A crystal with a prescribed effective electron mass from among crystals that contain gallium

The question here is which of 12 crystals that contain gallium has an effective electron mass of 0.314 mₑ, to within 0.020 mₑ. I calculated the effective electron mass of the candidates one after another with PBEsol, using VASP 6.6.1. From earlier calculations, I compiled the band gap of all candidates, as listed below.

| candidate | band gap (eV) |
|---|---|
| GaAuO3 (Cc) | 1.3 |
| Al2GaInBN5 (R3m) | 1.1 |
| Al3Ga5As4P4 (R3m) | 0.9 |
| LaGa2BiO6 (P-3m1) | 2.2 |
| GaB4N5 (R3m) | 2.1 |
| Ga3InP4 (P-43m) | 1.2 |
| Mg2Sc3GaO8 (R-3m) | 3.7 |
| GaP (zinc blende) | 1.5 |
| ScAlGa2N4 (R3m) | 1.2 |
| GaIn3S6 (P1) | 1.1 |
| Ga3AlAs4 (P-43m) | 0.7 |
| Al3GaInP5 (R3m) | 1.0 |

Within crystals that contain gallium, earlier calculations show that the effective electron mass mostly rises together with the band gap, such that a larger band gap means a larger effective electron mass. The search followed this trend.

I began with Mg2Sc3GaO8 and found an effective electron mass of 0.390 mₑ. This is too high, so I turned to a crystal with a smaller band gap: LaGa2BiO6, whose band gap is 2.2 eV. It gave 0.527 mₑ. The result for LaGa2BiO6 moved away from the target, contrary to the rule of thumb, so the band gap is evidently not all that matters. I continued the search nonetheless. Since the result is above the target, the next candidate was GaP, with a smaller band gap of 1.5 eV. This gave 0.315 mₑ. The crystal thus meets the criterion, and the search was complete after three runs.